The aim is to find the pressure at which Ni3PtGe4 (Cmmm) has a density of 10.540 g/cm³, within 0.020 g/cm³. Method: PBEsol in VASP 6.6.1. Runs are possible only at the following settings: 0, 2, 4 and 6 GPa.

First run: 0 GPa, result 10.278 g/cm³. The current value is too low. It is known that pressure raises the density. This points to 4 GPa, and the run there gives 10.531 g/cm³. The result lies within the tolerance, so no further run is needed.